For 10 crystals that contain lanthanum, the question is which one has a density of states near the Fermi level of 0.53 states/eV per atom, give or take 0.05 states/eV per atom. The density of states near the Fermi level of each candidate is calculated in turn with r2SCAN in VASP.

Earlier calculations give the mean nearest-neighbour distance for every candidate, as listed here.

```
candidate,structure,mean nearest-neighbour distance (Å)
LaIr3Si2,P6/mmm,2.587
LaAg2,P6/mmm,2.959
LaTi2BiO6,R32,2.092
LaB6,Pm-3m,1.859
LaMgAg2,Heusler,3.129
Sr4La,R-3m,4.107
LaGaNi4,P-6m2,2.511
LiLaRu2O6,Imm2,2.032
Ac3La,Cu3Au type,3.963
LaMg3,Fm-3m,3.242
```

The choice of candidates follows a pattern seen in earlier results for crystals that contain lanthanum: a larger mean nearest-neighbour distance mostly comes with a higher density of states near the Fermi level.

For LiLaRu2O6, the first candidate, the result is 0.33 states/eV per atom. That is too low, so a crystal with a larger mean nearest-neighbour distance comes next: LaTi2BiO6, with 2.092 Å. It gives 0.40 states/eV per atom. Too low. The search turns to LaGaNi4, whose mean nearest-neighbour distance of 2.511 Å is larger, and finds 0.60 states/eV per atom. Search result: no match. Based on the results so far and the rule that guided the search, the wanted crystal should have a mean nearest-neighbour distance between 2.092 Å and 2.511 Å, but none of the untried candidates falls in that range. The closest value came from LaGaNi4, at 0.60 states/eV per atom.